The aim is the strain along [11-20] under uniaxial stress at which the density of WMoSe4 (P-3m1) comes to 8.623 g/cm³, within 0.005 g/cm³. The runs use GFN1-xTB in tblite 0.8.0. The accessible settings are limited to -1.5, -1, -0.5 and 0 %.

The first run, at 0 %, gives 8.531 g/cm³. The value so far is too low. Since stretching a crystal usually lowers its density, the next run uses -1 %, which gives 8.593 g/cm³. By a linear estimate the target lies at about -1.48 %. The run at -1.5 %, the nearest setting, gives 8.626 g/cm³. This matches the target within the tolerance. The search ends here, after three runs.